Finding the biaxial strain in the (0001) plane at which Li3LaBi2 (P-3m1) has a desired density

This study addressed the biaxial strain in the (0001) plane required for a density of 6.908 g/cm³ in Li3LaBi2 (P-3m1), within 0.020 g/cm³. The density was calculated with PBEsol using the unnamed plane-wave code. Only the settings -2, -1, 0, +1 and +2 % were available for the calculations.

At 0 %, the initial run resulted in 6.748 g/cm³. The value obtained so far was too low. Since stretching a crystal usually lowers its density, the search moved to -2 %, which gave 6.950 g/cm³.

The results at -2 % and 0 % bracketed the target. A run at -1 %, within this interval, gave 6.848 g/cm³. The results for -2 % and -1 %, adjacent among the available settings, enclosed the target of 6.908 g/cm³, but both missed the tolerance. With 6.950 g/cm³, -2 % was the closer of the two. A linear estimate between them located the target near -1.6 %.

For reference, the complete set of runs is tabulated below in the order of execution.

```
strain (%),density (g/cm³)
0,6.748
-2,6.950
-1,6.848
```